For Ir (fcc), the biaxial strain in the (110) plane was sought at which the in-plane stress equals −28.6 GPa, within 2.0 GPa. The answer was obtained from PBEsol calculations in ABINIT. Runs can only be carried out at the following settings: -3, -1.5, +1.5 and +3 %.

A first run was made at +1.5 % and gave 11.6 GPa. Because the result so far was too high and more stretching needs more tensile stress, −1.5 % was chosen next. It gave −13.5 GPa. The last two runs, joined by a straight line, reach the target at about −3.3 %. The run at −3 %, the nearest available setting, gave −28.5 GPa. With this result the target of −28.6 GPa is reached within the tolerance, and the search was ended after three runs.